Goal: find the strain along [0001] under uniaxial stress at which the volume per atom of SiGe2Pb (P3m1) is 27.058 Å³, give or take 0.020 Å³. The calculations are done with PBE in the unnamed code. Only a fixed set of settings is available for runs, namely -2.25, -1.5, -0.75 and 0 %.

Starting at 0 %, we get 27.284 Å³. So far the result is too high. The physics helps here: stretching a crystal usually gives it more volume. Following that, we go to -0.75 %, which gives 27.163 Å³.

From a straight line through the last two points, the target should be at roughly -1.40 %. At -1.5 %, the nearest setting, we get 27.050 Å³. That lands within the tolerance, so we are done after three runs.

The table below collects every run from this page, in the order they were made.

| strain (%) | volume per atom (Å³) |
|---|---|
| 0 | 27.284 |
| -0.75 | 27.163 |
| -1.5 | 27.050 |